Finding a target maximum zone-centre phonon frequency without LO shift among crystals with the rock-salt structure

Task: which of 10 crystals with the rock-salt structure has a maximum zone-centre phonon frequency without LO shift of 119.2 cm⁻¹, within 7.0 cm⁻¹? We calculate the maximum zone-centre phonon frequency without LO shift with PBE+D3 in Quantum ESPRESSO, one candidate at a time.

Each candidate has a known mean atomic mass. You find it in the following table.

```json
[
  {"candidate": "GaN", "mean atomic mass (u)": 41.87},
  {"candidate": "AgI", "mean atomic mass (u)": 117.39},
  {"candidate": "InN", "mean atomic mass (u)": 64.41},
  {"candidate": "LiBr", "mean atomic mass (u)": 43.42},
  {"candidate": "AgCl", "mean atomic mass (u)": 71.66},
  {"candidate": "CaS", "mean atomic mass (u)": 36.07},
  {"candidate": "CaTe", "mean atomic mass (u)": 83.84},
  {"candidate": "LiCl", "mean atomic mass (u)": 21.20},
  {"candidate": "LiF", "mean atomic mass (u)": 12.97},
  {"candidate": "InBi", "mean atomic mass (u)": 161.90}
]
```

For crystals with the rock-salt structure, earlier results show that a higher mean atomic mass mostly goes with a lower maximum zone-centre phonon frequency without LO shift. We use this to pick the next candidate.

The first candidate is LiF. The calculation gives 307.9 cm⁻¹.

This is too high. So we pick a crystal with a higher mean atomic mass: AgI, with 117.39 u. It gives 54.9 cm⁻¹.

A linear estimate from the last two results gives a mean atomic mass of about 90.85 u. Among the crystals left, CaTe is nearest, at 83.84 u. It gives 158.1 cm⁻¹.

The search ends here without a match. From the results so far and the search rule, the wanted crystal should have a mean atomic mass between 83.84 u and 117.39 u. No untried candidate lies in that range. The closest result was for CaTe, with 158.1 cm⁻¹.